### Screening of crystals of space group R3m for a target effective hole mass

An effective hole mass of 0.936 mₑ, to within 0.100 mₑ, is sought among 11 crystals of space group R3m. One candidate at a time is calculated with HSE06+D3 in VASP.

The band gap of each candidate is known from earlier calculations and is listed in the following table.

\begin{tabular}{lr}
\hline
candidate & band gap (eV) \\
\hline
MoS2 & 1.585 \\
SeCO & 5.303 \\
GaSe & 1.893 \\
WS2 & 1.718 \\
InBiSe3 & 1.319 \\
InBiS3 & 1.860 \\
Bi2Te3 & 0.710 \\
MoH3F3 & 4.147 \\
CSO & 6.185 \\
InBiTe3 & 0.547 \\
MoSe2 & 1.472 \\
\hline
\end{tabular}

The choice is guided by earlier results for crystals of space group R3m, in which the effective hole mass is mostly larger where the band gap is larger.

Starting with Bi2Te3, the result is 0.224 mₑ. Too low a value calls for a larger band gap, and InBiS3, with 1.860 eV, is calculated next, yielding 0.840 mₑ. This is the crystal that was sought, and the search ends after two runs.